Among 8 crystals of four elements, I looked for one with a density of 11.6 g/cm³ to within 0.2 g/cm³. The calculations were done with CAM-B3LYP in VASP, one candidate at a time. We already know the mean atomic mass of all the candidates. They are listed here:

| candidate | mean atomic mass (u) |
|---|---|
| MgZrInIr (F-43m) | 105.6 |
| AlCd2AgS4 (I-42m) | 61.0 |
| Al2CuAuSe4 (I-4) | 78.8 |
| Zn2AlAgS4 (I-42m) | 49.2 |
| Al2GaAg3S6 (P31m) | 53.3 |
| MgZrTlIr (F-43m) | 128.0 |
| ZnCu2GeSe4 (I-42m) | 72.6 |
| MgZrAlIr (F-43m) | 83.7 |

The choice was guided by earlier results for crystals of four elements, where those with a higher mean atomic mass mostly had a higher density.

1. Starting with Al2GaAg3S6, the result was 4.7 g/cm³.
2. That is too low, so the next candidate has a higher mean atomic mass: MgZrTlIr, with 128.0 u. It gave 11.7 g/cm³.

That matches the target of 11.6 g/cm³ within the tolerance, so this is the crystal I was looking for. It took two runs to find it.